Which of 10 films that contain mercury has an ionisation energy of 5.386 eV, within 0.020 eV? To find out, we calculate the ionisation energy with r2SCAN in VASP for one candidate after another.

Earlier calculations provide the mean nearest-neighbour distance for all candidates. They are collected here.

| candidate | crystal structure | film | mean nearest-neighbour distance (Å) |
|---|---|---|---|
| ZnHgTeS(11-20) | P3m1 | 4.3 Å | 2.383 |
| CdHgS2(110) | Pmn2_1 | 14.6 Å | 2.497 |
| ZnCdHgTe3(100) | Imm2 | 4.5 Å | 2.676 |
| CsYHgSe3(110) | Cmcm | 12.2 Å | 2.821 |
| CdHgSeS(11-20) | R3m | 6.4 Å | 2.533 |
| MgHgSe2(11-20) | R3m | 10.7 Å | 2.563 |
| Cu2HgI4(101) | I-42m | 10.8 Å | 2.579 |
| Zn4HgTe5(11-20) | R3m | 4.4 Å | 2.591 |
| ZnHgSe2(11-20) | R3m | 10.4 Å | 2.479 |
| MgHg2Te3(100) | I-4m2 | 9.2 Å | 2.773 |

For films that contain mercury, earlier results suggest that a larger mean nearest-neighbour distance usually comes with a lower ionisation energy, and the search follows this. For the first candidate, CdHgS2(110), the ionisation energy comes out as 5.957 eV. The result lies above the target, so the search moves to a larger mean nearest-neighbour distance. MgHg2Te3(100), at 2.773 Å, gives 5.423 eV. From a linear estimate based on the last two results, the target should lie at a mean nearest-neighbour distance of roughly 2.792 Å. We take CsYHgSe3(110), whose mean nearest-neighbour distance of 2.821 Å is nearest, and get 5.368 eV. This crystal is the one the search was for. It took three runs to find it.